Which crystal, of 12 crystals of four elements, reaches a density of 4.08 g/cm³, within 0.10 g/cm³? Candidates are calculated singly with MACE-MPA-0 in MACE. The mean atomic mass of each candidate is already known:

| candidate | mean atomic mass (u) |
|---|---|
| LiLaTi2O6 (I-42m) | 34 |
| Ba2ScTaO6 (Fm-3m) | 60 |
| ZrHf3PC3 (Pmmm) | 87 |
| HfTi2MoO8 (C2/m) | 42 |
| MgZn2HgO4 (P3m1) | 52 |
| HfSi2SnO8 (Cmmm) | 40 |
| Zr3Ru2MoSi3 (Amm2) | 73 |
| ScNb2AlO8 (Cm) | 32 |
| Rb6IClO2 (P4/mmm) | 71 |
| SrTaRu2Si2 (P4mm) | 88 |
| ZrHfTi4N6 (C2/m) | 45 |
| VTl3Se2S2 (Fmm2) | 111 |

The choice is guided by earlier results for crystals of four elements: where the mean atomic mass is higher, the density is mostly higher as well.

ZrHfTi4N6 comes first. Its density is 7.21 g/cm³.

Too high. Next comes LiLaTi2O6, with a lower mean atomic mass of 34 u. Result: 4.84 g/cm³.

The last result is too high. A lower mean atomic mass points to ScNb2AlO8 (32 u), which gives 4.01 g/cm³.

That matches 4.08 g/cm³ within the tolerance. The search stops after three runs.